Among 16 crystals that contain yttrium, one is sought whose volume per atom is 21.98 Å³, within 0.40 Å³. Each candidate is calculated in turn, using r2SCAN+D3(BJ) in VASP 6.6.1. The mean atomic mass is already known for all candidates. It is given in the table below.

```
candidate          mean atomic mass (u)
YCl (R-3m)                         62.2
YNbTe2Se2 (P-6m2)                  99.2
Y2Bi2AsCl (P3m1)                  117.7
YTaS6 (Pm)                         57.8
Y2Bi2Te3Se3 (Cm)                  121.5
YTaP2Cl2 (P-6m2)                   67.1
YSbI6 (R3)                        121.5
YAl2B3N6 (P-6m2)                   21.6
Y2Bi2NCl (P3m1)                   107.5
YTaSe3S3 (Pm)                      75.4
YCl (zinc blende)                  62.2
YCl3 (C2/m)                        48.8
YCI (C2/m)                         75.9
YTaSe6 (Pm)                        93.0
YCl (CsCl type)                    62.2
Y2Bi2PCl (P3m1)                   110.4
```

Earlier work on crystals that contain yttrium gives a rule. A higher mean atomic mass mostly means a larger volume per atom. The search follows this rule.

1. The first calculation is for YTaSe6. Its volume per atom is 23.50 Å³.
2. This is too high. So the next candidate should have a lower mean atomic mass. It is YCI, with a mean atomic mass of 75.9 u. It gives 24.54 Å³.
3. The value for YCI does not follow the rule of thumb. It moved away from the target. Other factors besides the mean atomic mass matter. The search continues. With the result too high, the search moves to YTaP2Cl2, whose mean atomic mass is 67.1 u, a lower value. It yields 20.63 Å³.
4. On a straight line through the last two points, the target lies at a mean atomic mass of about 70.1 u. YTaSe3S3, with 75.4 u, is nearest among those left. Its result is 22.05 Å³.

The value is close enough to 21.98 Å³. This crystal is therefore the answer.